# Finding the isotropic strain that gives KMgF3 (cubic perovskite) the minimum direct gap we want

Our goal here is a minimum direct gap of 7.69 eV for KMgF3 (cubic perovskite), within 0.03 eV. We vary the isotropic strain and calculate each setting with PBE in the unnamed plane-wave code. The settings we can actually compute are -3, -2.4, -1.8, -1.2, -0.6 and 0 %, and that is the full list.

At -3 %, our first calculation gives 7.97 eV.

Starting at an end of the range, we get a value that is too high. That leaves one direction to search in. -2.4 % comes next and gives 7.82 eV.

Fitting a straight line to the last two results, we land at roughly -1.88 %. The closest setting is -1.8 %, and there we get 7.68 eV.

We are within the tolerance now, so we can stop. In total it takes three runs.